Target: a volume per atom of 13.24 Å³, within 0.90 Å³, among 10 crystals of space group R-3m. Candidates are run one by one with r2SCAN in VASP.

The mean atomic mass of each candidate is already known:

| candidate | mean atomic mass (u) |
|---|---|
| GeSnTe2 | 111.63 |
| ScHO2 | 19.49 |
| K2IBr | 71.25 |
| Na2IBr | 63.20 |
| GaAlN2 | 31.18 |
| Ti3Pt5 | 139.88 |
| AlSi3C | 24.65 |
| SnO2 | 50.24 |
| MgO2 | 18.77 |
| TlBr2 | 121.40 |

Earlier results for crystals of space group R-3m show that those with a higher mean atomic mass mostly have a larger volume per atom. This guides the choice here.

The first candidate is GaAlN2. Its volume per atom comes out at 8.83 Å³. Below the target. A higher mean atomic mass is tried with SnO2 (50.24 u), which gives 13.01 Å³. This crystal is the one looked for, found after two runs.